### Setting the mean nearest-neighbour distance of LiCrS2 (C2/m) by means of the pressure

I searched for the pressure at which the calculated mean nearest-neighbour distance of LiCrS2 (C2/m) equals 2.3960 Å within 0.0020 Å. All runs used PBEsol in GPAW. I could run the calculations only at the following settings: 0, 1.5, 3 and 6 GPa.

The first run, at 6 GPa, gave 2.3750 Å. It is known that pressure usually brings the atoms closer together. Because the current value was too low, this pointed to 3 GPa as the next setting, and the run there gave 2.3969 Å. This is within the tolerance, so the search ended there after two runs.